# Search for a target formation energy among crystals with the half-Heusler structure

Calculations with r2SCAN+D3(BJ) in the unnamed plane-wave code are used to find which of 8 crystals with the half-Heusler structure has a formation energy of -1.3151 eV/atom to within 0.0800 eV/atom, treating one candidate at a time.

The mean atomic mass is already known for each candidate and is listed in the following table.

| candidate | mean atomic mass (u) |
|---|---|
| LiCuS | 34.18 |
| CeSeO | 78.36 |
| CeTeO | 94.57 |
| MgCuBi | 98.94 |
| MgHgBi | 144.62 |
| CeSO | 62.73 |
| LiMgBi | 80.08 |
| LiZnP | 34.43 |

For crystals with the half-Heusler structure, the formation energy is mostly higher where the mean atomic mass is higher, according to earlier results. This relation informs the selection.

The first candidate is MgHgBi, with a calculated formation energy of 0.0304 eV/atom. This is above the target, so a crystal with a lower mean atomic mass is taken next. The choice is CeTeO, whose mean atomic mass is 94.57 u, and it gives -1.3514 eV/atom. The result matches the target of -1.3151 eV/atom within the tolerance, so this crystal is the one sought, found after two runs.